Among 11 crystals of two elements, we look for one whose effective hole mass is 0.77 mₑ, allowing 0.07 mₑ. Each candidate's effective hole mass is calculated in turn using r2SCAN+rVV10 in the unnamed plane-wave code. For reference, the table lists the band gap of each candidate, taken from earlier calculations.

```
candidate  structure  band gap (eV)
ZnS             Cmcm           0.62
WS2              R3m           1.16
SnO           Pmn2_1           1.67
MoSe2       P6_3/mmc           0.98
CS2             Pnma           3.01
NiO2       CdI2 type           1.26
Te2C            Pa-3           1.38
MgS         wurtzite           4.11
PbS        rock salt           0.59
PtO2       CdI2 type           1.67
WS2         P6_3/mmc           1.13
```

For crystals of two elements, earlier results indicate that the band gap and the effective hole mass mostly rise together, with a larger band gap going with a larger effective hole mass. We let this guide the search.

1. PbS is calculated first, and its effective hole mass is 0.14 mₑ.
2. That is too low, so the next candidate should have a larger band gap: Te2C, with 1.38 eV, which gives 0.66 mₑ.
3. The value is too low. A larger band gap should help, so we take SnO, whose band gap is 1.67 eV, and obtain 0.73 mₑ.

For SnO we obtain 0.73 mₑ, close enough to 0.77 mₑ, so the search is complete after three runs.